Biaxial strain in the (0001) plane required for a target band gap in BN (P-6m2)

At which biaxial strain in the (0001) plane does the band gap of BN (P-6m2) come to 5.550 eV, within 0.020 eV? Calculations with HSE06@PBE in GPAW answer this. Structural relaxation was done in advance with rev-vdW-DF2, and these calculations start from the relaxed structures. Runs are possible at -3, -1.5, 0, +1.5 and +3 % and at no other setting.

The search begins at 0 %. The result is 5.630 eV. This is too high, and one run alone does not show which way to go, so a second run is made at -3 %. It gives 5.796 eV.

A straight line through the last two runs reaches the target at about +1.4 %. The nearest available setting is +1.5 %, which gives 5.544 eV. This meets the tolerance, and no further runs are needed.